## MgSe (rock salt): band gap against pressure

We look for the pressure at which MgSe (rock salt) has a band gap of 1.69 eV. A deviation of up to 0.01 eV is accepted. Each run is an LDA calculation with the unnamed plane-wave code. Runs are only possible at -2, -1, 0, 0.9, 2.1, 4.5, 15, 22.5 and 30 GPa.

Starting point: 15 GPa. This gives 1.97 eV. Too high so far. We do not yet know which way to move, so we test 0.9 GPa. This gives 1.74 eV. A straight line through the last two runs reaches the target at about -2.17 GPa. The nearest available setting is -2 GPa, which gives 1.67 eV. Drawing a straight line through the last two results gives about -1.17 GPa. The next run is at -1 GPa, the nearest option. The result is 1.69 eV. The result falls within the tolerance. The search is done, with four runs in total.